Using r2SCAN+rVV10 in VASP 6.6.1, we go through 11 crystals that contain nitrogen one by one, looking for a formation energy of -1.05 eV/atom within 0.06 eV/atom.

The table below lists the volume per atom for each candidate, taken from earlier calculations.

| candidate | volume per atom (Å³) |
|---|---|
| Zr2TaNbN4 (Pmm2) | 11.31 |
| ScBN2 (Aem2) | 9.73 |
| InBN2 (P-62m) | 12.20 |
| InN (wurtzite) | 15.52 |
| InB2PN2 (I-4m2) | 10.75 |
| ZrCrN2 (P-6m2) | 10.67 |
| In2Sb3As4N3 (P3m1) | 20.83 |
| MgSnN2 (P3m1) | 13.95 |
| HfTiNbN3 (P3m1) | 10.67 |
| B3SbN2 (R32) | 14.56 |
| YGa2BN4 (P3m1) | 10.76 |

Among crystals that contain nitrogen, a larger volume per atom has mostly gone with a higher formation energy in earlier results. We use that to guide the choice.

The search begins with InB2PN2. Its formation energy is -0.13 eV/atom. The value lies above the target, and ScBN2, whose volume per atom of 9.73 Å³ is smaller, is tried next. The result is -1.45 eV/atom. Below the target. ZrCrN2 has a larger volume per atom, 10.67 Å³, and gives -1.09 eV/atom. That fits the target of -1.05 eV/atom, so this crystal is the answer.